The question is which of 15 crystals that contain arsenic has a transverse speed of sound of 1.24 km/s, within 0.05 km/s. The transverse speed of sound is calculated with SevenNet-0 in SevenNet, one candidate at a time.

The mean atomic mass of each candidate is already known and is listed below.

| candidate | structure | mean atomic mass (u) |
|---|---|---|
| Sr2Pd4BiAsP2 | Amm2 | 94.7 |
| Al3In3Sb2As3P | P31m | 77.1 |
| CoNiAsP | P-3m1 | 55.9 |
| Mg3AsP | Cmme | 35.8 |
| ZrAs | rock salt | 83.1 |
| Ta3AsP2 | Imm2 | 113.3 |
| Ge3As4 | P6_3 | 73.9 |
| Al3In3SbAs4P | Cm | 73.2 |
| NaFeAsO4 | Pnma | 31.1 |
| In4Bi3As | P-43m | 145.1 |
| In3SbAs2 | P3m1 | 102.7 |
| Al3SbAs2 | P3m1 | 58.8 |
| Ga5AsP4 | I-4m2 | 54.7 |
| CdGeAs2 | I-42d | 83.7 |
| Ca2Eu2As2O | I4/mmm | 78.6 |

Earlier results for crystals that contain arsenic show that those with a higher mean atomic mass mostly have a lower transverse speed of sound. The choice of candidate follows this rule.

First, In3SbAs2 is calculated, giving 1.59 km/s. Too high. Moving to a higher mean atomic mass, the next candidate is Ta3AsP2 (113.3 u), which gives 2.33 km/s. The rule of thumb fails for Ta3AsP2, whose result moved away from the target, so more than the mean atomic mass is at work. The search goes on. Since the result lies above the target, the next candidate should have a higher mean atomic mass. The choice is In4Bi3As (145.1 u), giving 1.24 km/s. This is the crystal in question, and no further candidates need be examined.